### Which of the crystals that contain lead has the required mean nearest-neighbour distance

Our task is to find, among 12 crystals that contain lead, a crystal whose mean nearest-neighbour distance equals 3.626 Å within 0.040 Å. Calculations with PBE in GPAW are carried out for one candidate at a time. For all candidates, the mean atomic mass is known in advance. The values are as follows.

| candidate | structure | mean atomic mass (u) |
|---|---|---|
| HgPbS2 | R-3m | 118 |
| BaPb3 | Cu3Au type | 190 |
| BaTi2PbO6 | I4mm | 54 |
| Cs2SrPbF6 | Fm-3m | 67 |
| CdPb3S4 | Pmmm | 108 |
| BaPbSeS | R3m | 114 |
| Hg3Pb3Se4S2 | P4mm | 134 |
| CdW6PbSe6 | P-6 | 135 |
| Cs2Pb2Cl5F | Amm2 | 88 |
| GePb3 | P-4m2 | 174 |
| Zn2PbO4 | spinel | 57 |
| PbTiO3 | I4/mcm | 61 |

For crystals that contain lead, earlier results indicate that the mean nearest-neighbour distance is mostly larger where the mean atomic mass is higher. The choice of candidate is guided accordingly.

For Zn2PbO4, the first candidate, the mean nearest-neighbour distance is found to be 2.116 Å. This is too low, so a crystal with a higher mean atomic mass is taken next: BaPb3, with a mean atomic mass of 190 u. It gives 3.635 Å. The value is within the tolerance of the target, and this crystal is the one sought.